Search over strain along [001] under uniaxial stress for a target volume per atom of NaYBi6 (P4/mmm)

The aim is a volume per atom of 28.53 Å³ for NaYBi6 (P4/mmm), within 0.01 Å³, and the strain along [001] under uniaxial stress needed for it is determined by calculation (LDA, CP2K). Only the settings 0, +0.75, +1.5 and +2.25 % are available for the runs.

A first run was made at 0 %, giving 28.50 Å³. Because stretching a crystal usually gives it more volume, a value that is too low indicates on which side the next setting should lie. The run is therefore made with +0.75 %. It gives 28.53 Å³. This agrees with the target of 28.53 Å³ within the tolerance. The search is therefore completed, after two runs.